Which of these 14 crystals of space group P4/mmm that contain oxygen has a mean nearest-neighbour distance of 2.01 Å, give or take 0.01 Å? We go through them one by one, computing the mean nearest-neighbour distance with r2SCAN in VASP 6.6.1.

The table below gives the mean atomic mass, which we already have for each candidate.

```
candidate   mean atomic mass (u)
Sr2ScTaO6                   49.7
BaSr2Hf3O9                  66.1
Sr2RuSnO6                   49.1
Ba3ZrTi2O9                  49.5
TiTaPb2O6                   73.9
CsNaNb2O6                   43.8
NaInO                       51.3
Ca2TaBiO6                   56.6
InBi2BrO4                   84.6
NbO2F                       36.0
LaYAl2O6                    37.8
NaHf2AlO6                   50.3
KHf2AlO6                    51.9
LiHf2AlO6                   48.7
```

So, going by earlier results for crystals of space group P4/mmm that contain oxygen, a higher mean atomic mass mostly means a larger mean nearest-neighbour distance, and that is how the candidate is chosen.

The first candidate is NbO2F, with a mean nearest-neighbour distance of 1.96 Å. Since that is too low, CsNaNb2O6, with a higher mean atomic mass of 43.8 u, is next. Result: 2.18 Å. Drawing a straight line through the last two points, the target should sit near a mean atomic mass of 37.8 u. The closest remaining candidate is LaYAl2O6, at 37.8 u, which gives 2.01 Å. This is the one we wanted, and the search ends after three runs.